LDA calculations in GPAW 26.7.0 are used to find the biaxial strain in the (110) plane at which GaSb (zinc blende) has a density of 5.56 g/cm³, to within 0.01 g/cm³. The available settings are 0, +0.8, +1.6 and +2.4 %, and no runs can be made at other values.

At 0 % the calculation gives 5.76 g/cm³. The last result is too high, and stretching a crystal usually lowers its density. The next run therefore uses +0.8 % and gives 5.69 g/cm³. Drawing a straight line through the last two results gives about +2.29 %. +2.4 % is the nearest setting and yields 5.56 g/cm³. That lies close enough to the target of 5.56 g/cm³, and the search stops here after three runs.